Question: at what biaxial strain in the (100) plane is the density of CrFeSiGe (P2_1) equal to 6.998 g/cm³, within 0.007 g/cm³? Method: MACE-MPA-0 calculations with MACE. The choice is limited to -0.5, 0, +0.5 and +1 %, the only settings at which runs can be made.

The search begins at 0 %, which gives 6.953 g/cm³. So far the result is too low. We know that stretching a crystal usually lowers its density, so we move to -0.5 % and get 7.002 g/cm³. The result is within the tolerance, so no more runs are needed. The search took two runs.